The biaxial strain in the (110) plane at which the density of BaTiO3 (P4mm) reaches 6.09 g/cm³, within 0.02 g/cm³, is determined from r2SCAN calculations performed with the unnamed plane-wave code. No settings other than -2.4, -1.2, 0, +1.2 and +2.4 % were available for the calculations.

An initial run at 0 % yields 5.96 g/cm³.

-2.4 % was tried next, because the value so far was too low and stretching a crystal usually lowers its density. It gave 6.19 g/cm³.

From a straight line through the two most recent results, the target is expected at about -1.4 %. At -1.2 %, the nearest available setting, 6.08 g/cm³ is obtained.

With this value, the target of 6.09 g/cm³ is reached within the tolerance after three runs, and the search was stopped.

The calculations described above are collected below, ordered as they were performed.

| strain (%) | density (g/cm³) |
|---|---|
| 0 | 5.96 |
| -2.4 | 6.19 |
| -1.2 | 6.08 |